We seek, among 10 crystals of space group P-3m1, one whose mean nearest-neighbour distance is 2.589 Å within 0.020 Å, calculating the mean nearest-neighbour distance of one candidate at a time with PBEsol in the unnamed code.

Known in advance, the mean atomic mass of every candidate:

```
candidate  mean atomic mass (u)
Al3Ag2                    59.34
AgSn3                    116.00
Sb2O3                     58.30
CdCu2SnO4                 52.78
Ca2CdO3                   40.09
CuPd5Sn6                 108.99
LaAl2Ga2                  66.46
In3Pd2                   111.46
LaAl2As2                  68.54
CaSi2Ge2                  48.30
```

The choice is guided by earlier results for crystals of space group P-3m1, in which those with a higher mean atomic mass mostly also have a larger mean nearest-neighbour distance.

Run 1, LaAl2As2: 2.622 Å. Too high. Next candidate, lower in mean atomic mass: Al3Ag2 (59.34 u), with 2.581 Å. The target is 2.589 Å, and this crystal meets it. Total: two runs.